Which of 12 crystals of space group C222 that contain phosphorus has a band gap of 0.246 eV, within 0.050 eV? The band gap is calculated with PBE in VASP, one candidate at a time.

Table: formation energy for each candidate, taken from earlier calculations.

```
candidate    formation energy (eV/atom)
Ga2In4As4PN                     −0.1520
Ga6P5N                          −0.3418
Al6P5N                          −0.6531
Ga3Sb2P                         −0.1948
In6P5N                          −0.1239
In6AsP5                         −0.2333
Ga3In3As4P2                     −0.2786
Al4Ga2As4PN                     −0.4721
In2SbP                           0.1056
AlGa2P3                         −0.4902
Al3In3As4P2                     −0.3669
Al6Sb4AsP                       −0.2528
```

Among crystals of space group C222 that contain phosphorus, a higher formation energy mostly goes with a smaller band gap, as earlier results show. The search uses this to pick candidates.

The first candidate is Al6Sb4AsP, with a band gap of 0.853 eV.

Too high, so we move to a higher formation energy. For In6P5N, with −0.1239 eV/atom, the result is 0.000 eV.

A straight line through the last two points reaches the target at a formation energy near −0.1611 eV/atom. Closest among the rest is Ga2In4As4PN, with −0.1520 eV/atom, giving 0.000 eV.

The result is too low. With a lower formation energy of −0.2333 eV/atom, In6AsP5 is next and gives 0.263 eV.

That meets the tolerance. The search ends here after four runs.